The task is to find, among 9 crystals that contain gallium, one whose mean nearest-neighbour distance equals 2.532 Å to within 0.020 Å. Candidates are calculated one after another with PET-OMat-S, using UPET.

As a guide, the following table gives the mean atomic mass of each crystal, already known.

| candidate | structure | mean atomic mass (u) |
|---|---|---|
| Hf6Ga2Mo | P-62m | 145.1 |
| RbGa6Au4 | P-6m2 | 117.4 |
| GaMo3 | Cmmm | 89.4 |
| Al2Ga3Sb4As | Cm | 82.5 |
| YGa4N5 | R-3m | 43.8 |
| Zr4Hf8AlGa3 | Fmm2 | 126.8 |
| GaNi6Si2 | P-62m | 53.1 |
| Ga3Pd5 | Pbam | 92.7 |
| Ga5InSbAs2P3 | Pm | 69.0 |

Among crystals that contain gallium, previous calculations indicate that a higher mean atomic mass usually goes with a larger mean nearest-neighbour distance. This trend informs which candidate to examine next.

For GaNi6Si2, the first crystal examined, the result is 2.366 Å.

Too low, then. Moving to a higher mean atomic mass leads to Ga5InSbAs2P3 (69.0 u), for which the calculation returns 2.443 Å.

A linear estimate from the last two results gives a mean atomic mass of about 87.4 u. GaMo3 is nearest among those left. Its mean atomic mass is 89.4 u, and it gives 2.705 Å.

Linear estimation gives a mean atomic mass of about 75.9 u for the target. Among the candidates left, Al2Ga3Sb4As lies nearest at 82.5 u, and its result is 2.616 Å.

The search ends without a candidate to propose. Its guiding rule and the values computed so far narrow the mean atomic mass of the desired crystal to the range from 69.0 u to 82.5 u, and no candidate left untried falls inside it. Of the crystals examined, Al2Ga3Sb4As came closest, at 2.616 Å.